Calculations with PBEsol in VASP 6.6.1, made for one candidate at a time, are used to identify which of 13 crystals of space group Cm that contain oxygen has a band gap of 3.1 eV, within 0.1 eV. The following table lists the formation energy of each candidate, known from earlier calculations.

```
candidate    formation energy (eV/atom)
LaTi2RuO6                       -2.5095
Ba3SrCu4O8                      -1.7592
Ta2NbAsO10                      -2.4002
Ta2FeBiO8                       -2.2236
Ta2O5                           -2.8741
YAs3O8                          -1.6611
LaY3Si6N8O6                     -2.2260
Mg5ZnO6                         -2.5390
Ti2SnPb3O9                      -2.1031
MgZnCd4O6                       -1.3842
ZnGeO3                          -1.5172
BaSr3Sn2O8                      -2.4953
FeRuSb2O6                       -1.0845
```

Earlier results for crystals of space group Cm that contain oxygen show that those with a higher formation energy mostly have a smaller band gap, and this guides the choice.

Calculation begins with BaSr3Sn2O8, which gives 2.8 eV. A lower formation energy is needed after this low result, and Mg5ZnO6, at -2.5390 eV/atom, is calculated next, giving 2.6 eV. The result for Mg5ZnO6 moved away from the target, against the rule of thumb, so the formation energy is not all that determines the outcome. The search continues. A lower formation energy is needed after this low result, and Ta2O5, at -2.8741 eV/atom, is calculated next, giving 3.1 eV. This crystal is therefore the one sought, and the search ends.